Which of 17 crystals that contain calcium has an effective electron mass of 0.20 mₑ, to within 0.03 mₑ? The effective electron mass is calculated for one candidate at a time, with r2SCAN in VASP. The following table gives the minimum direct gap for each candidate, as found in earlier calculations.

| candidate | structure | minimum direct gap (eV) |
|---|---|---|
| SrCaHf2O6 | Cmmm | 4.340 |
| SrCaTi2O6 | Fm-3m | 2.297 |
| BaCaZrHfO6 | Pm | 4.253 |
| CaZrHfPbO6 | F-43m | 3.708 |
| CaHfAl2O6 | R32 | 4.534 |
| Ca2GaCuTe4 | I-42m | 1.177 |
| SrCaPt2O6 | P-6m2 | 2.261 |
| SrCa2N2 | P-3m1 | 2.212 |
| SrCaHfTiO6 | F-43m | 3.016 |
| BaCaZr2O6 | Cmcm | 4.020 |
| CaZrO3 | P4mm | 4.409 |
| CaAlBiO | P6_3mc | 1.219 |
| CaMgS2 | P4/mmm | 2.982 |
| Ca3HfGeO7 | I4mm | 4.064 |
| Ca4HfN4 | P-1 | 1.709 |
| Ca4Cl5F3 | P-43m | 5.782 |
| CaHfMoO6 | P312 | 3.175 |

In earlier results for crystals that contain calcium, crystals with a larger minimum direct gap have usually had a larger effective electron mass. The search makes use of this trend.

First, Ca4HfN4 is calculated, giving an effective electron mass of 0.42 mₑ.

This is too high, so the next candidate should have a smaller minimum direct gap: Ca2GaCuTe4, with 1.177 eV. It gives 0.20 mₑ.

As this falls within the tolerance, the search ends with this crystal, after two runs in total.